The question is which of 9 crystals that contain tin has an elastic constant C11 of 311.77 GPa, within 9.00 GPa. The elastic constant C11 is calculated with PBEsol in the unnamed plane-wave code, one candidate at a time.

The table below lists the mean nearest-neighbour distance for each candidate, taken from earlier calculations.

```
candidate	structure	mean nearest-neighbour distance (Å)
TiSi8SnC10	R3m	1.90
ZrSn2N4	R3m	2.11
Ag2AuSn	P-3m1	2.87
GeSn4	R-3m	2.72
Mg2SnS3	P-3m1	2.66
ZrSn3Te8	R-3m	2.92
PtSn2	fluorite	2.80
Ni3Sn2Sb	P6/mmm	2.61
InNi6Sn	P-6m2	2.52
```

Within crystals that contain tin, previous results suggest that a larger mean nearest-neighbour distance usually comes with a lower elastic constant C11, so the mean nearest-neighbour distance serves as a guide.

The search opens with Ag2AuSn, for which the result is 120.22 GPa. Since the result lies below the target, the next candidate should have a smaller mean nearest-neighbour distance. The crystal InNi6Sn, with 2.52 Å, gives 279.41 GPa. As the result is too low, the search moves to a smaller mean nearest-neighbour distance and takes ZrSn2N4 (2.11 Å), which comes out at 314.82 GPa. This meets the target of 311.77 GPa within the tolerance, so this crystal is the match, after three runs.